# Which strain along [100] under uniaxial stress gives SiGeSn (Imm2) the volume per atom we want?

At which strain along [100] under uniaxial stress does the volume per atom of SiGeSn (Imm2) reach 27.132 Å³, within 0.030 Å³? I answer this with LAK calculations in VASP. Runs are available at 0, +1, +2 and +3 % and at no other setting.

I start at 0 % and get 26.785 Å³.

The current result is too low. I use the fact that stretching a crystal usually gives it more volume to choose the side, and run +2 %. The result is 27.126 Å³.

That is close enough to 27.132 Å³, and the search ends.